Goal: find the strain along [0001] under uniaxial stress that brings the volume per atom of TaNbWC3 (P3m1) to 10.78 Å³, give or take 0.01 Å³. Method: r2SCAN, code: GPAW. Only -2.25, -1.5, -0.75 and 0 % are available as settings for a run.

A first calculation at 0 % yields 10.88 Å³. The value so far is too high. Since stretching a crystal usually gives it more volume, the next setting to try is -1.5 %, which gives 10.81 Å³. A linear estimate from the last two runs points to about -2.14 %. We run at the closest available setting, -2.25 %, and get 10.78 Å³. This is within the tolerance, and the search is complete after three runs.